We run SevenNet 0.13.0 with SevenNet-l3i5 on MoP (NiAs type) and change the biaxial strain in the (0001) plane until the density lands on 7.091 g/cm³, within 0.010 g/cm³. The runs are limited to 0, +1, +2 and +3 %, and nothing in between.

Running first at +1 %, we get 7.223 g/cm³. Right now we are too high. Here the physics helps: stretching a crystal usually lowers its density. That points us to +2 %, which gives 7.158 g/cm³.

A straight line through the last two runs hits the target at about +3.0 %. The nearest setting we can use is +3 %, and it gives 7.094 g/cm³. This one lands close enough to 7.091 g/cm³, inside the tolerance, and the search ends.